# Adjusting the biaxial strain in the (001) plane to reach a target minimum direct gap in ZrHf2TiO8 (P-4m2)

The question was at which biaxial strain in the (001) plane the minimum direct gap of ZrHf2TiO8 (P-4m2) comes to 2.51 eV, within 0.01 eV. I answered it by calculations with revPBE in Quantum ESPRESSO 7.5. For the structures themselves, I relied on an earlier relaxation with LDA. The calculations can only be carried out at 0, +0.8, +1.6 and +2.4 %, so the answer is limited to these settings.

At 0 %, the first calculation gave 2.59 eV. With the extreme setting of the first run giving too high a result, every remaining candidate lay on a single side of it. Of these, +1.6 % was tried next, and the calculation returned 2.51 eV. As this is within the tolerance, no further runs were needed. The search took two runs in total.